# A scan over the share of Si replaced by Bi to reach a wanted lattice parameter c for WSiC2 (P6_3mc)

Using UPET with PET-OMAD-S, we search for the share of Si replaced by Bi at which WSiC2 (P6_3mc) has a lattice parameter c of 11.18 Å, to within 0.02 Å. Runs can be done at 0, 5.56, 12.5 and 25 %, but not at any setting in between or beyond.

At 12.5 %, the first result is 11.25 Å. The value is above the target, but one run alone cannot tell us which way to move. A second run at 0 % gives 11.17 Å. That falls close enough to 11.18 Å, and the search is done. For exactly 11.18 Å, interpolation between the runs gives a setting of about 1.56 %.